### On the pressure needed for a given minimum optical phonon frequency in LiAlO2 (R-3m)

Which pressure gives LiAlO2 (R-3m) a minimum optical phonon frequency of 257 cm⁻¹, within 4 cm⁻¹, is determined here by calculations with PBE in VASP. Runs could be performed at 0, 3, 6 and 12 GPa and at no other settings.

Starting at 12 GPa, the value obtained is 306 cm⁻¹. With the first run placed at the extreme end of the range and its result too high, the search could only move in one direction. 6 GPa was therefore tried next, giving 273 cm⁻¹. On a straight line through the two latest results, the target falls at about 3.1 GPa, and the run at 3 GPa, the nearest available setting, gives 255 cm⁻¹. That result is within the tolerance, and no further runs were needed.

The runs described above are collected in the table below, in the order in which they were carried out.

| pressure (GPa) | min. optical phonon at Γ (cm⁻¹) |
|---|---|
| 12 | 306 |
| 6 | 273 |
| 3 | 255 |